### Biaxial strain in the (0001) plane as a means to set the volume per atom of Ti2CN (R-3m)

The question is at which biaxial strain in the (0001) plane the volume per atom of Ti2CN (R-3m) reaches 9.74 Å³, within 0.02 Å³. Calculations with PBEsol in VASP 6.6.1 answer it. The calculations cover only the settings 0, +1, +2 and +3 %.

The first run, at 0 %, gives 9.60 Å³. So far the value is too low. It is known that stretching a crystal usually gives it more volume. The search therefore moves to +1 %, which gives 9.74 Å³. With 9.74 Å³ at +1 %, the target of 9.74 Å³ is reached.